At which share of Mo replaced by W does the density of states near the Fermi level of Mo (bcc) come to 0.47 states/eV per atom, within 0.01 states/eV per atom? Calculations with SG4 in VASP answer this. For this exercise, the available settings are limited to 0, 50, 75 and 100 %.

At 0 %, the first run gives 0.67 states/eV per atom. Since the starting setting was an extreme one and its result came out too high, the search can only move in one direction. Trying 75 % gives 0.51 states/eV per atom.

Taking a straight line through the last two points, the target falls at about 94 %. Running at the nearest setting, 100 %, gives 0.47 states/eV per atom. Since this is within the tolerance, no further runs are needed. In total the search took three runs.